This page records a search among 8 crystals of space group R3c that contain selenium for an effective electron mass of 0.476 mₑ (tolerance 0.020 mₑ). Calculations were done one by one with r2SCAN in VASP 6.6.1.

The band gap of each candidate is already known from earlier calculations, and I list it in the table below.

| candidate | band gap (eV) |
|---|---|
| Au3AsSe3 | 1.340 |
| Ag3SeNO3 | 0.897 |
| K3NbSe4 | 2.042 |
| Cu3AsSe3 | 0.501 |
| Ag3AsSe3 | 0.984 |
| LiTaSe3 | 0.990 |
| Na3AsSe3 | 1.990 |
| K3SbSe4 | 1.810 |

Among crystals of space group R3c that contain selenium, a larger band gap has mostly gone with a larger effective electron mass in earlier results, so I let that guide which candidate to try.

The first candidate is K3NbSe4, and its effective electron mass comes out as 1.102 mₑ.

Since the result is above the target, I picked Ag3SeNO3, with a smaller band gap of 0.897 eV. Its result is 0.466 mₑ.

This crystal is the match, and the search is finished after two runs.